Films that contain gallium: crystal with a given ionisation energy

Of 11 films that contain gallium, one with an ionisation energy of 5.153 eV, within 0.050 eV, is sought. Each candidate is calculated in turn with SCAN in VASP. The geometries used here come from a relaxation with PBEsol.

Values of band gap from earlier calculations are as follows.

| candidate | crystal structure | film | band gap (eV) |
|---|---|---|---|
| GaAlN2(11-20) | P3m1 | 9.4 Å | 2.70 |
| GaCuTe2(110) | – | 8 Å, Te at the surface | 0.94 |
| Al2Ga3Sb4As(010) | Cm | 4.3 Å | 1.35 |
| LaGaO3(100) | – | 8 Å, O at the surface | 3.15 |
| GaIn3N4(010) | Cm | 3.4 Å | 1.41 |
| Ga2Cu2Te3Se(110) | – | 8 Å, Se at the surface | 1.05 |
| AlGaIn2N4(11-20) | R3m | 5.0 Å | 0.75 |
| Sc2AlGaN4(110) | P4/mmm | 4.3 Å | 0.70 |
| La3Ga3Se2O7(100) | – | 8 Å, Se at the surface | 1.48 |
| GaIn4AsP4(010) | Cm | 8.2 Å | 1.47 |
| AlGa3AsP3(11-20) | R3m | 7.8 Å | 1.40 |

In earlier results for films that contain gallium, the ionisation energy is mostly higher where the band gap is larger. This is used to select among the candidates. First candidate: Ga2Cu2Te3Se(110), with an ionisation energy of 5.027 eV. Too low, so a crystal with a larger band gap is next: Al2Ga3Sb4As(010), with band gap 1.35 eV. It gives 5.148 eV. This meets the target of 5.153 eV, so the search ends with this crystal.